This workflow searches 11 crystals that contain hafnium for one whose longitudinal speed of sound equals 6.64 km/s to within 0.06 km/s, calculating candidates one after another with PET-MAD-S 1.6 in UPET.

For all candidates the mean atomic mass is known in advance, as the following table shows.

| candidate | mean atomic mass (u) |
|---|---|
| Zr2Hf2CN2 (P2) | 82.78 |
| Zr3Hf3CN5 (P31m) | 74.27 |
| ZrHfSi2 (Pmn2_1) | 81.47 |
| HfNb2Mo3N6 (P3m1) | 61.35 |
| Hf3Ti2MoN6 (P-62m) | 67.60 |
| ZrHfNb2N4 (Pmm2) | 63.94 |
| ZrHf2C2N (I4mm) | 81.04 |
| HfNb2V2N5 (R3m) | 53.62 |
| Hf4SiC3 (P6_3/mmc) | 97.26 |
| ScHfW2Mo2 (Imm2) | 130.50 |
| Zr2Hf2PC3 (R-3m) | 75.80 |

Earlier results for crystals that contain hafnium indicate that a higher mean atomic mass mostly goes with a lower longitudinal speed of sound, and the workflow uses this to choose among the candidates.

The first calculation, for Zr2Hf2CN2, yields 6.09 km/s. With the last result too low, Hf3Ti2MoN6 is chosen next for its lower mean atomic mass of 67.60 u. Its calculation gives 6.88 km/s. A linear estimate based on the last two results points to a mean atomic mass of about 72.21 u, so Zr3Hf3CN5, whose mean atomic mass of 74.27 u is nearest among those left, is calculated next. It gives 6.65 km/s. Since the result lies within the tolerance around the target of 6.64 km/s, this crystal is the one sought, and the search is complete.